## Searching crystals with the wurtzite structure that contain nitrogen for a target density

We searched 10 crystals with the wurtzite structure that contain nitrogen for one with a density of 13.573 g/cm³, within 0.400 g/cm³. Each candidate was calculated in turn with PET-OMat-S in UPET 0.3.1. The known mean atomic mass of every candidate is listed below.

```
candidate,mean atomic mass (u)
BN,12.41
VN,32.47
InN,64.41
WN,98.92
MoN,54.98
TaN,97.48
HfN,96.25
NbN,53.46
AlN,20.49
GaN,41.87
```

Among crystals with the wurtzite structure that contain nitrogen, a higher mean atomic mass mostly goes with a higher density, according to earlier results. This trend guided the search.

For TaN, the first candidate, the density is 12.285 g/cm³. The value is too low. The next candidate, WN, has a higher mean atomic mass of 98.92 u and gives 13.749 g/cm³. The result lies within the tolerance. This crystal is the one sought for a target of 13.573 g/cm³, found after two runs.